Screening films with (11-20) faces by electron affinity

We want a crystal among 12 films with (11-20) faces whose electron affinity is 2.202 eV to within 0.070 eV. Each candidate is calculated separately with RPBE in SIESTA 5.4.2. Before these calculations, the structures were relaxed with PBEsol. Known band gaps from earlier calculations, one per candidate:

```
candidate         crystal structure             film  band gap (eV)
ZnHgSeS(11-20)                 P3m1            4.0 Å           2.35
ZnSnN2(11-20)                  P3m1            3.4 Å           1.10
AlInSbP(11-20)                  R3m            8.4 Å           0.96
Si3Sn(11-20)                    R3m  8.1 Å, H-capped           1.26
LiGaTe2(11-20)                  R3m            8.7 Å           1.21
MgScGaO4(11-20)                 R3m            8.2 Å           3.22
Cd3Se2S(11-20)                P-3m1            3.9 Å           1.17
Y2AlInN4(11-20)                P3m1            3.6 Å           1.77
ZnHg4Se5(11-20)                 R3m            8.5 Å           1.13
Ga4InSb5(11-20)                 R3m            4.4 Å           1.15
MgCd3Se3S(11-20)                R3m            4.2 Å           2.57
ScGaInN3(11-20)                P3m1            9.5 Å           0.20
```

The choice follows a trend from earlier results for films with (11-20) faces: where the band gap is larger, the electron affinity is mostly smaller.

The first calculation, for ZnHgSeS(11-20), gives an electron affinity of 3.348 eV.

To bring the value down, the next choice has a larger band gap: MgScGaO4(11-20), with 3.22 eV, giving 2.185 eV.

This crystal is the one that was looked for, so the search ends after two runs.